### Which pressure gives SnSiO4 (P2_1/c) the wanted volume per atom

Here is how I found the pressure at which SnSiO4 (P2_1/c) has a volume per atom of 9.62 Å³, to within 0.02 Å³. All runs were done with PBEsol in Quantum ESPRESSO. The settings open to us are 0, 2.5, 5 and 7.5 GPa, and no other values can be run.

My starting point was 0 GPa, and the result there was 9.84 Å³. The value so far was too high, and since pressure lowers the volume per atom, the next setting had to lie on the side that corrects this. I chose 5 GPa, which gave 9.62 Å³. Since this lies within the tolerance, the search was complete after two runs.